Which pressure brings the density of ZnSe (zinc blende) to 5.162 g/cm³, within 0.007 g/cm³, can be answered with PET-OMat-S calculations in UPET, and that is what was done here. Keep in mind that the available settings are limited to 0, 0.5, 1 and 1.5 GPa.

The first run, at 0 GPa, gives 5.070 g/cm³. Because pressure raises the density, a result that is too low points toward 1 GPa. Running that setting gives 5.159 g/cm³. That is within the tolerance of the target, so the search stops here.